### Which crystal fits? A target electron affinity among films that contain oxygen

Which of 11 films that contain oxygen has an electron affinity of 3.0 eV, within 0.1 eV? We calculate the electron affinity for one candidate at a time. Each run uses r2SCAN+D4 in VASP 6.6.1. The structures used here come from an earlier relaxation with PBEsol. The band gap of each candidate was calculated earlier. The next table gives these values.

```
candidate	crystal structure	film	band gap (eV)
CdBiBrO2(010)	P2_1/m	8.4 Å	3.3
Mg2ZnO3(10-10)	P-3m1	10.4 Å	0.4
CdO(11-20)	wurtzite	7.3 Å	1.0
Bi2SeO2(101)	I4/mmm	11.1 Å	1.7
In2O3(0001)	R-3c	9.7 Å	2.0
LiGaO2(11-20)	R-3m	8.7 Å	3.2
TeO2(101)	P4_32_12	8.1 Å	2.7
SiO2(001)	P4_32_12	7.0 Å	4.2
Al2O3(0001)	R-3c	6.5 Å	6.0
BeO(11-20)	wurtzite	10.8 Å	6.9
LiAlO2(11-20)	R-3m	7.0 Å	3.9
```

Earlier results for films that contain oxygen show a trend. Those with a larger band gap mostly have a smaller electron affinity. We use this to choose the next candidate.

The first calculation is for LiAlO2(11-20). It gives 2.0 eV. Too low. We move to a smaller band gap and choose TeO2(101) (2.7 eV). The result is 3.6 eV. The last two results give a linear estimate. The target should lie at a band gap of about 3.2 eV. Among those left, LiGaO2(11-20) is closest at 3.2 eV. It yields 3.1 eV. The result is close enough to the target. This crystal is the answer.